At what biaxial strain in the (0001) plane does the band gap of WMoSeS3 (R3m) come to 0.471 eV, within 0.030 eV? The runs below, done with GFN1-xTB in tblite, answer this. These values were computed on structures that had already been relaxed with rev-vdW-DF2. I should say that runs are possible at -3, -1.5, 0, +1.5 and +3 % and at nothing in between.

The first setting tried was -3 %, and it gave 0.919 eV. The first run was at one end of the available settings, and its result came out too high. That leaves only the settings on one side, so the next run used -1.5 %, which gives 0.773 eV.

Drawing a straight line through the last two results puts the target at roughly +1.6 %. The closest setting I could use was +1.5 %, and it gave 0.481 eV. That meets the target within the tolerance, so there was no need to go further. In all, the search used three runs.